The question is at which strain along [1-100] under uniaxial stress the band gap of MgZn3Se2S2 (P3m1) comes to 3.32 eV, within 0.01 eV. It was answered by calculations with PBE0@PBE using GPAW. The geometries were taken from an earlier relaxation with PBEsol. No settings other than 0, +1, +2 and +3 % can be used in the calculations.

Initially, a value of 3.39 eV was obtained at 0 %.

Since the first run, at the outermost setting, gave too high a value, only one direction was left open. Accordingly, +1 % was examined next, and 3.36 eV was obtained.

A linear estimate from the last two runs places the target near +2.3 %. The run was made at +2 %, the closest setting available, and gave 3.32 eV.

With this, the target was reached to within the tolerance after three runs in total.